A crystal with the chosen ionisation energy among films with (111) faces

I am looking for a crystal among 12 films with (111) faces whose ionisation energy is 7.26 eV, within 0.20 eV. Each candidate is calculated in turn with r2SCAN in the unnamed code. For each candidate, the table below lists the band gap from earlier calculations.

| candidate | crystal structure | film | band gap (eV) |
|---|---|---|---|
| Ge3Br(111) | – | 10 Å, H-capped, Br at the surface | 0.6 |
| SrF2(111) | fluorite | 10.2 Å | 7.2 |
| YB6(111) | Pm-3m | 4.7 Å | 0.2 |
| CdF2(111) | – | 10 Å, F at the surface | 3.9 |
| Ca3Cl2F4(111) | – | 9 Å, Cl at the surface | 6.2 |
| Li2Se(111) | antifluorite | 17.4 Å | 3.7 |
| Ge3F(111) | – | 10 Å, H-capped, F at the surface | 0.5 |
| Ge3Cl(111) | – | 10 Å, H-capped, Cl at the surface | 0.6 |
| Ge3H(111) | – | 10 Å, H-capped, H at the surface | 0.8 |
| Cs2SnCl6(111) | Fm-3m | 18.6 Å | 3.3 |
| CaF2(111) | fluorite | 18.8 Å | 7.6 |
| Cs2TeCl6(111) | Fm-3m | 6.0 Å | 3.0 |

Among films with (111) faces, the band gap and the ionisation energy have mostly risen together in earlier results: where the band gap is larger, the ionisation energy is usually higher. The search uses this as a guide.

The first candidate is Ge3Cl(111), and its ionisation energy comes out as 6.09 eV. That is too low, so the next candidate should have a larger band gap: Cs2SnCl6(111), with 3.3 eV. It gives 7.13 eV. So this is the crystal that fits the target of 7.26 eV. The search ends after two runs.